### Screening of crystals that contain silver for a set shear modulus

Here, 12 crystals that contain silver are candidates, and the task is to find one whose shear modulus is 27.7 GPa, within 0.8 GPa. Shear modulus is calculated for each in turn with r2SCAN+rVV10 in the unnamed code.

From earlier calculations, the mean nearest-neighbour distance is known for every candidate:

| candidate | mean nearest-neighbour distance (Å) |
|---|---|
| Cs2AgAuO2 (Fmmm) | 2.33 |
| NaAgSe (P4/nmm) | 2.84 |
| Ag3Au (Cu3Au type) | 2.88 |
| InAgSe2 (I-42d) | 2.61 |
| In2CuAgSe4 (I-4) | 2.49 |
| CsAgO (I4/mmm) | 2.35 |
| Cs4Ag3AuO4 (Fmm2) | 2.34 |
| Cu3AgO2 (R-3m) | 1.88 |
| InAgO2 (R-3m) | 2.10 |
| AgAu3O2 (R-3m) | 2.06 |
| AgAu3 (Cu3Au type) | 2.89 |
| In2Ag3BiO6 (C2/m) | 2.11 |

For crystals that contain silver, earlier results indicate that the shear modulus is mostly higher where the mean nearest-neighbour distance is larger, which informs the choice of candidate.

First, CsAgO is calculated, giving 9.8 GPa. Too low. Next comes AgAu3, whose mean nearest-neighbour distance is larger at 2.89 Å, and it gives 27.5 GPa. The search is complete, since this crystal's result is within the tolerance.